This section describes a search among 15 crystals that contain silicon for an effective electron mass of 0.543 mₑ, with a tolerance of 0.020 mₑ. Calculations are performed with PBE+D3(BJ) in CP2K, one candidate at a time. The following table lists the band gap of every candidate, as known from earlier calculations.

| candidate | structure | band gap (eV) |
|---|---|---|
| Si3Ge2SnN8 | Pm | 2.63 |
| Zn2SiSnN4 | Pc | 1.63 |
| Si4GeSnC2 | Pm | 0.32 |
| SiGeSn2O8 | Pm | 1.10 |
| SnSiO4 | P2 | 2.10 |
| SiGeSn2O8 | Cmm2 | 1.00 |
| CdAg2SiSe4 | I-4 | 0.62 |
| Si4SnC5 | P3m1 | 1.10 |
| MgZn3Si4N8 | P1 | 3.43 |
| Si2GeO6 | C222 | 4.47 |
| SiS2 | Ibam | 2.46 |
| SiGeSn2O8 | C2 | 2.61 |
| SnSiO4 | C2 | 2.46 |
| SnSiO4 | I-4 | 3.25 |
| Si2SnC | Pmn2_1 | 0.44 |

Earlier results for crystals that contain silicon show that those with a larger band gap mostly have a larger effective electron mass. This is used to guide the choice of candidates. The first candidate is Si4GeSnC2, for which an effective electron mass of 0.328 mₑ is obtained. A larger band gap is sought in the next candidate because the last result lies below the target. This leads to Zn2SiSnN4, with 1.63 eV, which gives 0.205 mₑ. The calculation of Zn2SiSnN4 does not follow the rule of thumb, as the result moved away from the target. Other factors besides the band gap are thus involved, and the search continues. A larger band gap is sought in the next candidate because the last result lies below the target. This leads to MgZn3Si4N8, with 3.43 eV, which gives 0.347 mₑ. The last result falls short of the target. A candidate with a larger band gap is therefore calculated: Si2GeO6 (4.47 eV), which yields 0.552 mₑ. With this result inside the tolerance, the crystal is identified as the one sought, after four runs.